There are 10 crystals that contain nitrogen to choose from, and the goal is a density of 5.612 g/cm³ within 0.090 g/cm³. Candidates are calculated in turn with PET-MAD-S 1.6 in UPET.

The following list gives the mean atomic mass of each candidate, known in advance.

```
candidate            structure  mean atomic mass (u)
NbMoN2                      Cm                    54
ScIn2BN4                  P3m1                    43
Sc3AgN                   Pm-3m                    51
YSc2Ga2N5                 I4mm                    39
YScIn2N4                   R3m                    52
NaMoN3        cubic perovskite                    32
YAlIn2N4                  P3m1                    50
In2AsN                     R3m                    80
YSc8Ga2InN12              C2/m                    36
Zr2Nb2C3N                 R-3m                    52
```

For crystals that contain nitrogen, earlier results link a higher mean atomic mass to a higher density in most cases. This is used to pick the next candidate. Starting with NaMoN3, the calculated density is 4.361 g/cm³. That is too low, so the next pick has a higher mean atomic mass: ScIn2BN4, with 43 u. It gives 5.420 g/cm³. A linear estimate from the last two points places the target near a mean atomic mass of 45 u. The nearest candidate left is YAlIn2N4 (50 u), which gives 5.578 g/cm³. This is close enough to 5.612 g/cm³, and the search ends here after three runs.